Selecting from films with (001) faces that contain oxygen by electron affinity

This section searches 11 films with (001) faces that contain oxygen for one with an electron affinity of 5.3 eV, within 0.1 eV, calculating one candidate at a time with PBE in Quantum ESPRESSO. Listed below is the band gap for each candidate, as found in earlier calculations.

\begin{tabular}{lrrr}
\hline
candidate & crystal structure & film & band gap (eV) \\
\hline
AgReO4(001) & I4\_1/a & 14.5 Å & 2.4 \\
NiWO4(001) & P2/c & 7.4 Å & 0.5 \\
ZnSn2O5(001) & Cmcm & 10.4 Å & 0.7 \\
La4Y2O9(001) & C2/m & 8.8 Å & 3.4 \\
TaNO(001) & C2/m & 19.3 Å & 1.7 \\
Zr3VO8(001) & Immm & 6.8 Å & 0.3 \\
BiVO4(001) & I4\_1/a & 8.8 Å & 2.0 \\
ZrO2(001) & P2\_1/c & 10.6 Å & 3.9 \\
BiAsO4(001) & I4\_1/a & 11.9 Å & 2.4 \\
GeO2(001) & P4\_32\_12 & 7.3 Å & 2.0 \\
MgSiO3(001) & Pnma & 9.7 Å & 3.4 \\
\hline
\end{tabular}

Guiding the choice is a trend seen in earlier results for films with (001) faces that contain oxygen: a larger band gap mostly goes with a smaller electron affinity. Starting with ZnSn2O5(001), the calculation gives 5.9 eV. Since the result is too high, the next candidate has a larger band gap. BiVO4(001), with 2.0 eV, gives 5.3 eV. This is the crystal that was looked for, and the search ends here.